It was to be determined which of 8 crystals of three elements has a longitudinal speed of sound of 7.2 km/s within 0.1 km/s. Candidates were calculated one after the other using MACE at the MACE-MPA-0 level.

For each candidate, the mean nearest-neighbour distance was determined in earlier calculations. These values are listed in the following table.

| candidate | structure | mean nearest-neighbour distance (Å) |
|---|---|---|
| Ni3Ag3Sn2 | P4mm | 2.6912 |
| Ru4WMo3 | P-6m2 | 2.7342 |
| Sc2Sn2O7 | C2/m | 1.9893 |
| GaIn6P7 | R3 | 2.5202 |
| TiVC | P3m1 | 2.0638 |
| B3SbP2 | Imm2 | 2.0292 |
| B6PN5 | Cm | 1.6090 |
| LaEuO3 | P3m1 | 2.3997 |

In earlier results for crystals of three elements, candidates with a larger mean nearest-neighbour distance mostly showed a lower longitudinal speed of sound. The search is directed accordingly.

LaEuO3 was calculated first, yielding a longitudinal speed of sound of 4.6 km/s. A result below the target was obtained, so B3SbP2 was selected, having a smaller mean nearest-neighbour distance of 2.0292 Å. The calculation gave 7.2 km/s. The target of 7.2 km/s is thus met within the tolerance, and the search is concluded after two runs.